The question was at which biaxial strain in the (001) plane Si5Pb3 (Pmm2) would have a density of 5.811 g/cm³, to within 0.010 g/cm³. Calculations with r2SCAN in the unnamed code were used to answer it. Calculations could be done only for the settings -2, -1, 0, +1 and +2 %, and no values between or beyond these were available.

I started at 0 %, which gave 5.890 g/cm³. At this point the value was too high. From physics, stretching a crystal usually lowers its density. Following this, +2 % was run next and gave 5.776 g/cm³. From a straight line through the two most recent runs, the target lay at about +1.4 %. The next run was made at +1 %, the nearest available setting, and gave 5.833 g/cm³. Although the target of 5.811 g/cm³ fell between the results of +1 % and +2 %, neither of these neighbouring settings came within the tolerance, so the search found no setting. The nearest result was 5.833 g/cm³, obtained with +1 %. Linear interpolation placed the target at roughly +1.4 %.